The task is to find, among 15 crystals of three elements, a crystal with a Debye temperature of 313.29 K, to within 20.00 K, calculating one candidate at a time with PBE in the unnamed code.

The earlier calculations give us the mean nearest-neighbour distance of every candidate, as the table shows:

| candidate | structure | mean nearest-neighbour distance (Å) |
|---|---|---|
| AlGa3Co4 | Im-3m | 2.489 |
| Al3CuPt | P3m1 | 2.493 |
| ScAuSn | half-Heusler | 2.820 |
| NbSn3S8 | R-3m | 2.546 |
| Zr2HfO6 | Immm | 2.209 |
| MgZnSe2 | P4/mmm | 2.720 |
| Pb4TeSe3 | R3m | 3.032 |
| ZnBe3O4 | I-42m | 1.708 |
| GaIn4P5 | I-4m2 | 2.529 |
| Ti2MnIr | P4/mmm | 2.605 |
| Ti6AgAu | Fm-3m | 2.888 |
| Al3As2P | P3m1 | 2.430 |
| Cd3Te2Se | P3m1 | 2.772 |
| SnSiO4 | P-3m1 | 1.741 |
| HfVSi2 | Pmmm | 2.632 |

We lean on earlier results for crystals of three elements here, which show that those with a larger mean nearest-neighbour distance mostly have a lower Debye temperature.

The first candidate is Al3As2P, with a Debye temperature of 424.08 K. We're above the target, so we pick HfVSi2, whose mean nearest-neighbour distance of 2.632 Å is larger. That gives 363.95 K. The linear estimate from the last two results is a mean nearest-neighbour distance of about 2.802 Å. Of those left, ScAuSn is nearest, with 2.820 Å, and it comes out at 262.18 K. Drawing a straight line through the last two points, the target should sit near a mean nearest-neighbour distance of 2.726 Å. The closest remaining candidate is MgZnSe2, at 2.720 Å, which gives 324.44 K. With that result, close to 313.29 K, this crystal is the one the search was looking for.